Screening crystals that contain oxygen for a set minimum direct gap

This search runs through 11 crystals that contain oxygen, one PBE calculation in Quantum ESPRESSO at a time, until a minimum direct gap of 0.732 eV, within 0.100 eV, turns up.

The table below shows the formation energy of every candidate, taken from earlier calculations.

| candidate | formation energy (eV/atom) |
|---|---|
| AuSn2BiO6 (Pmm2) | -0.9992 |
| ScAlCu2O4 (C2/m) | -2.1565 |
| Zr2HfSiO8 (I-4) | -3.2539 |
| AlBiO3 (R3c) | -2.0464 |
| La3YO6 (Pm) | -3.4044 |
| BaSrHf2O6 (I-42m) | -3.3651 |
| Y2O3 (P2_1/m) | -3.5030 |
| Cs2Sc2SO3 (R-3m) | -2.4422 |
| ZnGa2O4 (R3m) | -1.6519 |
| LaZrNO2 (Pmma) | -2.6181 |
| ScAl5WO12 (P1) | -2.7650 |

Among crystals that contain oxygen, a higher formation energy mostly goes with a smaller minimum direct gap, according to earlier results. The search uses this to pick its next candidate.

The search starts with LaZrNO2. Its minimum direct gap is 1.419 eV. Too high. We turn to AlBiO3, whose formation energy is higher at -2.0464 eV/atom, and obtain 3.060 eV. Against expectation, AlBiO3 takes the result further from the target. The formation energy clearly does not settle everything, and the search goes on. Since the value lies above the target, we choose AuSn2BiO6 for its higher formation energy, -0.9992 eV/atom. Its result is 0.789 eV. That matches the target of 0.732 eV, and the search ends after three runs.